A search was made for the biaxial strain in the (0001) plane that brought the volume per atom of InSe (P-6m2) to 29.72 Å³, within 0.07 Å³, using calculations with PBE+D3(BJ) in GPAW. Runs were possible only at the following settings: -2, -1, 0, +1 and +2 %.

The initial setting was 0 %, for which 29.03 Å³ was obtained. The current value was too low, and because stretching a crystal usually gives it more volume, the search turned to the side this implied. At +1 % the result was 29.38 Å³. A linear estimate from the last two runs placed the target near +2.0 %. The run was made at the closest available setting, +2 %, and gave 29.69 Å³. This met the target of 29.72 Å³ within the tolerance, and no further runs were made.